For AlGa3Sb4 (Cm), the question is which share of Ga replaced by In gives a formation energy of -0.1527 eV/atom, with a tolerance of 0.0040 eV/atom. The runs use PBE in the unnamed code. Calculations are available only at 0, 33.3, 66.7 and 100 %.

The first run, at 100 %, gives -0.1261 eV/atom. The search began at the end of the range of settings, where the result came out too high. This leaves settings on one side only. With 33.3 % the calculation gives -0.1422 eV/atom. Going further in the same direction, the next run is at 0 %, which gives -0.1617 eV/atom. No available setting meets the target of -0.1527 eV/atom. Its value lies between the results for the neighbouring settings 0 % and 33.3 %, but both miss the tolerance. The nearest is 0 %, at -0.1617 eV/atom, and a linear interpolation places the target at about 15 %.